### Finding the pressure at which FePd2Pt (Heusler) reaches a target mean nearest-neighbour distance

The mean nearest-neighbour distance of FePd2Pt (Heusler) is to be brought to 2.655 Å, within 0.002 Å. The required pressure is found by runs with r2SCAN, done in VASP. Only the settings 0, 2, 4, 6 and 8 GPa are available for runs.

The starting point is 0 GPa. There, 2.677 Å is found.

The present value is too high. The side to search is set by a known relation: pressure usually brings the atoms closer together. Accordingly 4 GPa is used. It yields 2.660 Å.

A straight line through the last two runs reaches the target at about 5.2 GPa. The nearest available setting is 6 GPa. It gives 2.651 Å.

The target of 2.655 Å is bracketed by 4 GPa and 6 GPa. These settings are neighbours, so nothing lies between them. Neither result is within the tolerance. 6 GPa gives the closest value, 2.651 Å. The estimate from a straight line between the two is about 5.1 GPa.